This search looks for the share of S replaced by Se that brings the band gap of InS (R-3m) to 0.819 eV, to within 0.020 eV, using r2SCAN+D3(BJ) calculations in VASP 6.6.1. The set of permitted settings is limited to 0, 12.5, 62.5, 87.5 and 100 %.

Starting at 62.5 %, the run returns 0.938 eV. Too high, but a single run cannot show which way to move. The second run, at 12.5 %, yields 1.157 eV. A straight line through the last two runs reaches the target at about 90 %. The nearest available setting is 87.5 %, which gives 0.828 eV. This value is close enough to the target, and the search stops here.